At which biaxial strain in the (0001) plane does the volume per atom of Ba2LaSbO6 (R-3) come to 15.985 Å³, within 0.010 Å³? Calculations with rSCAN in VASP answer this. No values are stored for settings other than -1.5, -1, -0.5 and 0 %.

A first calculation at 0 % yields 16.057 Å³. The value so far is too high. Since stretching a crystal usually gives it more volume, the next run uses -1 %, which gives 15.911 Å³. Drawing a straight line through the last two results puts the target near -0.49 %. The closest setting on offer, -0.5 %, gives 15.981 Å³. Since this lies within the tolerance of the target, no further runs are needed.